# Target effective electron mass: candidates among crystals that contain caesium

Using SIESTA with PBE+D3(BJ), we calculate the effective electron mass of 12 crystals that contain caesium one by one until one comes to 0.24 mₑ, within 0.02 mₑ. Earlier calculations give the band gap of each candidate:

| candidate | structure | band gap (eV) |
|---|---|---|
| Cs3BrCl2 | P-6m2 | 4.565 |
| Cs2AgAuO2 | Fmmm | 1.469 |
| Cs4Ag3AuO4 | Fmm2 | 1.478 |
| CsSnI2Cl | Pmmm | 1.753 |
| Cs4AgAu3O4 | Fmm2 | 1.469 |
| Cs2AgBiI4Br2 | I4/mmm | 0.919 |
| Cs2InAgCl6 | Fm-3m | 0.981 |
| Cs2CdCl3F | I4mm | 3.419 |
| Cs2InAgF6 | Fm-3m | 1.999 |
| Cs2CdCl2F2 | I4/mmm | 3.610 |
| Cs2CdClF3 | Immm | 3.701 |
| CsRbAs2O4 | Pmc2_1 | 3.589 |

For crystals that contain caesium, earlier results link a larger band gap to a larger effective electron mass in most cases. Candidates are picked with this in mind.

The calculation for Cs2CdCl3F, the first candidate, yields an effective electron mass of 0.53 mₑ. Since the value is above the target, we turn to Cs2AgAuO2, with a smaller band gap of 1.469 eV. It returns 0.44 mₑ. Too high. The next choice is Cs2AgBiI4Br2, whose band gap of 0.919 eV is smaller, and its result is 0.23 mₑ. With this, the crystal that was looked for is found.